### On the choice of strain along [0001] under uniaxial stress that gives LaCrO3 (R-3c) a desired volume per atom

For LaCrO3 (R-3c), the aim is to find the strain along [0001] under uniaxial stress at which the volume per atom comes to 11.331 Å³ within 0.005 Å³. Calculations with PBEsol, carried out in VASP 6.6.1, settle the matter. It should be kept in mind that the available settings are restricted to -0.75, 0, +0.75 and +1.5 %, and no calculation can be performed between or beyond them.

The search opens with a run at 0 %, which gives 11.366 Å³. It is known that stretching a crystal usually gives it more volume. With the current value too high, this fixes the side on which the search must continue, and the run with −0.75 % returned 11.330 Å³. The value is within the tolerance, so the search stops at this point. If one interpolates between the runs, the value of exactly 11.331 Å³ corresponds to about −0.729 %.